Screening crystals of space group Cmcm by formation energy

We search 11 crystals of space group Cmcm for a formation energy of −1.2670 eV/atom, within 0.0900 eV/atom. Candidates are calculated one by one with SevenNet-l3i5+D3(BJ) in SevenNet 0.13.0. Each candidate's mean nearest-neighbour distance, taken from earlier calculations:

```
candidate  mean nearest-neighbour distance (Å)
Na3ZrF8                                  2.079
LiTaO3                                   1.911
MgGeO3                                   1.940
LiBiSCl2                                 2.534
MgTi2O5                                  1.894
Na3TiF8                                  1.997
AgBiSCl2                                 2.657
AgBiTeCl2                                2.850
Ca4BiAsO                                 2.627
CuBiSCl2                                 2.555
BaScIO2                                  2.470
```

Among crystals of space group Cmcm, those with a larger mean nearest-neighbour distance mostly have a higher formation energy, according to earlier results. The search follows this.

Starting with Na3TiF8, we obtain −2.9029 eV/atom. That is too low. So we take a crystal with a larger mean nearest-neighbour distance: CuBiSCl2, at 2.555 Å. It gives −0.7030 eV/atom. Assuming a straight line through the last two results, the target lies at a mean nearest-neighbour distance of about 2.412 Å. We pick BaScIO2, whose mean nearest-neighbour distance of 2.470 Å is closest, and get −2.8445 eV/atom. The last two results, joined by a straight line, point to a mean nearest-neighbour distance of about 2.533 Å. Nearest among the remaining crystals is LiBiSCl2, with 2.534 Å. Its result is −1.2274 eV/atom. The target was −1.2670 eV/atom, and this crystal meets it. We stop after four runs.